For Si (diamond), a minimum direct gap of 1.115 eV is targeted, with a tolerance of 0.070 eV. The thickness of a hydrogen-capped film with (001) faces is varied, and each setting is calculated with PBE in GPAW 26.7.0. Each crystal structure had first been relaxed using PBEsol. The calculations are available only at the following settings: 4.1, 8.2, 12.2 and 16.3 Å.

The first run, at 8.2 Å, gives 1.567 eV. This value is too high. A single run does not show which way to go, so a second run is made at 4.1 Å. It gives 2.622 eV. This step went in the wrong direction. A run at 12.2 Å, on the other side, yields 1.159 eV. This result lies within the tolerance, so the search ends here.

The complete set of runs is given below in the order of execution.

```
thickness (Å)  minimum direct gap (eV)
8.2                              1.567
4.1                              2.622
12.2                             1.159
```